## PtS2 (single layer): setting the maximum zone-centre phonon frequency without LO shift by way of the biaxial strain in its plane

The question here is at which biaxial strain in its plane the maximum zone-centre phonon frequency without LO shift of PtS2 (single layer) reaches 316.1 cm⁻¹, within 0.7 cm⁻¹, and we answer it with PBE calculations in GPAW 26.7.0. What we have to work with is a fixed set of settings, namely 0, +1.2, +2.4 and +4.8 %.

The first run is at 0 %, and it comes out at 323.5 cm⁻¹. The first run lay at the limit of the available settings, and its value is too high. Of the settings left, +2.4 % is taken next. The result is 314.6 cm⁻¹. The results at 0 % and +2.4 % bracket the target. Running at +1.2 %, between the two, gives 318.0 cm⁻¹. Here the search ends without a setting that works. The target of 316.1 cm⁻¹ lies between the results for +1.2 % and +2.4 %, which are neighbours among the available settings, but neither result is within the tolerance. The closer of the two is +2.4 %, with 314.6 cm⁻¹, and a straight line between the two results would reach the target at about +1.9 %.